To find at which biaxial strain in the (110) plane the mean nearest-neighbour distance of NiSi2 (fluorite) comes to 2.3355 Å, within 0.0005 Å, we ran calculations with PBEsol in VASP. Runs are possible at 0, +1, +2 and +3 % and at no other setting.

The first run, at 0 %, gives 2.3337 Å.

The value so far is too low. Since stretching a crystal usually moves its atoms apart, the next run moves to +1 %, which gives 2.3352 Å. With this result inside the tolerance, the search for 2.3355 Å is complete after two runs.